## Matching a wanted lattice parameter a among crystals with the spinel structure that contain sulfur

Among 11 crystals with the spinel structure that contain sulfur, I looked for a lattice parameter a of 11.18 Å to within 0.06 Å, calculating one candidate at a time with MACE-MPA-0 in MACE 0.3.16.

The mean atomic mass is already known for all candidates, as listed here:

```
candidate,mean atomic mass (u)
LiNi2S4,36.08
ZnFe2S4,43.62
LiCo2S4,36.15
V2CuS4,41.95
Lu2ZnS4,77.65
Sc2CdS4,47.22
Cr2CdS4,49.23
Lu2HgS4,96.97
Cr2HgS4,61.83
Lu2CdS4,84.37
MnCr2S4,41.02
```

Earlier results for crystals with the spinel structure that contain sulfur show that those with a higher mean atomic mass mostly have a larger lattice parameter a, and I used this to guide my choice.

The first candidate is Cr2HgS4, and its lattice parameter a comes out as 10.35 Å. The result is below the target, so I picked Lu2CdS4, whose mean atomic mass is higher at 84.37 u. It gives 11.14 Å. That value is what I was looking for, so the search ends with this crystal.